The aim was to identify, among 10 crystals of space group Amm2, a crystal whose transverse speed of sound equals 4.50 km/s to within 0.08 km/s. Calculations at the PBEsol level were run with the unnamed plane-wave code for one candidate at a time. The candidates are listed below together with their volume per atom, taken from earlier calculations.

| candidate | volume per atom (Å³) |
|---|---|
| ScNbPb2O6 | 13.707 |
| ScVPb2O6 | 13.423 |
| ScTaPb2O6 | 13.602 |
| La2SiGe | 25.350 |
| MgHfTiO5 | 12.265 |
| MgTiGeO5 | 11.052 |
| TiW2CN2 | 9.992 |
| Ti3Ta3Si4 | 15.072 |
| ZrTi3N2 | 12.953 |
| Ta2WMoN4 | 10.302 |

Earlier results for crystals of space group Amm2 show that those with a larger volume per atom mostly have a lower transverse speed of sound. This is used to guide the choice of candidates.

The search was started with Ta2WMoN4. Its transverse speed of sound was found to be 3.84 km/s. A result below the target was obtained, so TiW2CN2 was selected, having a smaller volume per atom of 9.992 Å³. The calculation gave 4.47 km/s. This crystal meets the tolerance and is recorded as the result of the search, which required two runs.